This search looks for an electron affinity of 2.4 eV, within 0.1 eV, among 11 films with (100) faces. Each candidate is calculated in turn, using HSE06@PBE in GPAW 26.7.0. The crystal structures were relaxed with r2SCAN before these calculations.

Below is the band gap for each candidate. These values come from earlier calculations.

```
candidate	crystal structure	film	band gap (eV)
InAgS2(100)	Pna2_1	10.5 Å	1.865
YClO(100)	P4/nmm	3.9 Å	6.568
GeSiC2(100)	P-4m2	11.0 Å, H-capped	2.783
Ga2InAs2P(100)	Imm2	4.1 Å	2.378
AlInAs2(100)	Pmn2_1	6.2 Å	1.175
NaNO2(100)	Imm2	5.3 Å	4.251
MgZn2Te3(100)	Imm2	4.4 Å	3.375
Al2InP3(100)	Imm2	4.0 Å	2.972
SiGe2(100)	C2/m	11.9 Å, H-capped	1.554
GaB2N3(100)	Imm2	6.8 Å	3.367
Cd3SeS2(100)	Imm2	10.4 Å	2.289
```

In earlier results for films with (100) faces, the band gap and the electron affinity mostly move in opposite directions. A larger band gap points to a smaller electron affinity. This guides the search. The search begins with SiGe2(100), which gives 3.1 eV. This is too high. So a crystal with a larger band gap is next: GeSiC2(100), with 2.783 eV. It gives 2.5 eV. The search is complete. This is the crystal it was looking for.